The volume per atom of InN (wurtzite) should come to 15.407 Å³, within 0.040 Å³. Runs with r2SCAN in VASP search for the biaxial strain in the (10-10) plane that gives it. Settings are limited to -4.5, -3, -1.5 and 0 %.

The first run, at -3 %, gives 15.126 Å³. Stretching a crystal usually gives it more volume. With the current value too low, the next setting is 0 %, which yields 15.639 Å³.

A straight line through the last two runs reaches the target at about -1.4 %. The nearest available setting, -1.5 %, gives 15.380 Å³. The result is within tolerance, which ends the search after three runs.